### Finding the share of Ge replaced by Si at which Ge3N4 (P6_3/m) reaches a target mean nearest-neighbour distance

At which share of Ge replaced by Si does the mean nearest-neighbour distance of Ge3N4 (P6_3/m) reach 1.7360 Å, within 0.0020 Å? Calculations with r2SCAN in the unnamed plane-wave code are used to find it. The choice of setting is restricted to 0, 33.3, 66.7, 83.3 and 100 %.

The first run, at 100 %, gives 1.7316 Å.

Because the first run sat at the edge of the range and its value was too low, the search can only move in one direction. 83.3 % is next and yields 1.7367 Å. This is within the tolerance, and the search ends after two runs.